Among 13 crystals of three elements, we look for an elastic constant C13 of 21.9 GPa with a tolerance of 3.0 GPa. The elastic constant C13 of each candidate is calculated with PET-OMat-S in UPET, one at a time. Before choosing, we collect what is already known. Earlier calculations provide the volume per atom for each candidate:

```
candidate,structure,volume per atom (Å³)
TiVC2,P4/mmm,9.55
Cd2PbTe3,P3m1,40.13
Ti2PI,P-6m2,18.93
Zr2HfN3,I4/mmm,11.98
ScInN2,P4/nmm,12.30
CdRuP2,R3m,21.17
Li3VO4,I-42m,10.96
MnNi9Pt2,P4/mmm,11.84
YTi2Si2,P-3m1,20.86
InAgAu3,P3m1,21.03
TiMnP2,P-3m1,14.51
Ti2AlCu,P4/mmm,15.21
HfNbSi2,R-3m,18.10
```

For crystals of three elements, earlier results give a useful rule: when the volume per atom is larger, the elastic constant C13 is mostly lower. The choice below follows this rule. The first calculation is for Zr2HfN3 and gives 117.5 GPa. This is too high, so the next candidate should have a larger volume per atom. We take Cd2PbTe3, whose volume per atom is 40.13 Å³. It gives 21.0 GPa. This crystal meets the target of 21.9 GPa within the tolerance. The search ends here, after two runs.